At what biaxial strain in the (11-20) plane does the mean nearest-neighbour distance of In5As3P2 (R3m) come to 2.5605 Å, within 0.0020 Å? To find out, calculations were run with PET-OMAD-S in UPET. Calculations are available only at the settings -1.5, -0.75, 0, +0.75 and +1.5 %.

The search begins at 0 %, where the result is 2.5813 Å.

The value so far is too high. Since stretching a crystal usually moves its atoms apart, the next run used -0.75 %, which gave 2.5699 Å.

From the last two runs, a linear estimate puts the target at roughly -1.37 %. At -1.5 %, the nearest setting available, the result is 2.5594 Å.

Since this value is within the tolerance of the target value, no further runs are needed.

The following table summarizes every run in the order in which it was performed.

| strain (%) | mean nearest-neighbour distance (Å) |
|---|---|
| 0 | 2.5813 |
| -0.75 | 2.5699 |
| -1.5 | 2.5594 |